Using DD-PBE0+SOC in the unnamed plane-wave code, we determined the strain along [001] under uniaxial stress required for the minimum direct gap of HfTiO4 (I4_1md) to equal 4.19 eV within 0.01 eV. All calculations were carried out on structures relaxed beforehand with HSE06. Runs are available at 0, +1.2, +2.4 and +3.6 % and at no other settings.

The first run was performed at 0 % and gave 4.32 eV.
An extreme setting was used for the first run, and its value exceeded the target. The remaining candidates therefore all lay to one side of it. Moving to +2.4 % gave 4.18 eV.
With this value inside the tolerance, the search was concluded.